# Biaxial strain in the (0001) plane as a handle on the mean nearest-neighbour distance of Ga3InSe3S (P3m1)

At which biaxial strain in the (0001) plane does the mean nearest-neighbour distance of Ga3InSe3S (P3m1) reach 2.490 Å, to within 0.001 Å? We answer this with SevenNet-l3i5+D3(BJ) calculations in SevenNet 0.13.0. Only the settings -2.4, -1.6, -0.8 and 0 % are available for runs.

The first run, at -2.4 %, gives 2.472 Å.

So far the result is too low, and stretching a crystal usually moves its atoms apart. That points to -0.8 % as the next setting. It gives 2.484 Å.

A linear estimate from the last two runs puts the target near 0.00 %. We run at 0 %, the closest setting available, and get 2.490 Å.

This meets the target of 2.490 Å within the tolerance, so no further runs are needed. In total the search took three runs.